The formation energy of 12 crystals of space group P2_1/c is calculated one candidate after another with PBEsol in GPAW, until one is within 0.090 eV/atom of -0.791 eV/atom.

The following table gives the volume per atom of every candidate. These values come from earlier calculations.

| candidate | volume per atom (Å³) |
|---|---|
| LuScAl2O6 | 10.867 |
| SrGa2As2 | 23.754 |
| TaSeN | 14.334 |
| AgP2 | 18.320 |
| CsGaSe3 | 31.466 |
| TiSiGe | 14.672 |
| TiWO4 | 10.806 |
| NiSeS | 15.458 |
| OsSbSe | 19.710 |
| AgIrTe4 | 24.385 |
| RbBSe3 | 26.316 |
| BiPO4 | 12.349 |

Among crystals of space group P2_1/c, a larger volume per atom has mostly gone together with a higher formation energy in earlier results, and the choice was made accordingly.

Starting with AgP2, the calculated formation energy is -0.040 eV/atom.

Since the value is too high, the next candidate should have a smaller volume per atom. BiPO4 (12.349 Å³) is chosen and gives -1.968 eV/atom.

A straight line through the last two results puts the target at a volume per atom of about 15.994 Å³. Of the candidates left, NiSeS comes nearest, with 15.458 Å³, and it gives -0.307 eV/atom.

From the last two results, a linear estimate gives roughly 14.552 Å³ for the volume per atom. The candidate left that comes nearest is TiSiGe (14.672 Å³). It gives -0.586 eV/atom.

The result is too high, so a crystal with a smaller volume per atom is chosen next: TaSeN, with 14.334 Å³. It gives -0.786 eV/atom.

Since the result agrees with -0.791 eV/atom, this crystal is the one that was looked for.